**Hunting for a particular effective electron mass among crystals that contain oxygen**

We look for a crystal with an effective electron mass of 1.4 mₑ, within 0.1 mₑ, among 9 crystals that contain oxygen, calculating one candidate after another with mBJ in VASP. Each structure had first been relaxed with HSE06, a separate method from that used for the calculations themselves. Here are the candidates alongside their minimum direct gap, as found in earlier calculations.

```
candidate,minimum direct gap (eV)
ZrO2 (Pca2_1),4.98
CaSn2PbO6 (P4/mmm),3.16
CaPb2O5 (C2/c),1.58
Ba3HfTi2O9 (P-3m1),3.34
LuScTa2O8 (I-4m2),5.03
LaLu3Y2O9 (Cm),5.02
KTlO (C2/m),2.70
BaTaNO2 (P4mm),2.82
In2O3 (R-3c),3.20
```

Looking at earlier results for crystals that contain oxygen, a larger minimum direct gap generally comes with a larger effective electron mass. This trend, limited to crystals that contain oxygen, shapes the search.

The search opens with KTlO, and the result is 0.5 mₑ. That is too low, so the next candidate should have a larger minimum direct gap: ZrO2, with 4.98 eV. It gives 1.4 mₑ. With that result, the search has found its crystal, after two runs.